We determine the biaxial strain in the (10-10) plane at which the mean nearest-neighbour distance of ScInS2 (P6_3/mmc) reaches 2.6855 Å to within 0.0008 Å, using PET-OMAD-S calculations performed with UPET. Runs could be performed exclusively at -1, -0.5, 0, +0.5 and +1 %, and no intermediate settings were considered.

At 0 %, the first result is 2.6936 Å. The current value is too high. As stretching a crystal usually moves its atoms apart, the appropriate next setting is -1 %, for which the calculation returned 2.6787 Å. From a linear estimate through the last two points, the target is expected near -0.54 %. We therefore run at -0.5 %, the closest available setting, and obtain 2.6859 Å. With this result inside the tolerance, the search is complete after three runs in total.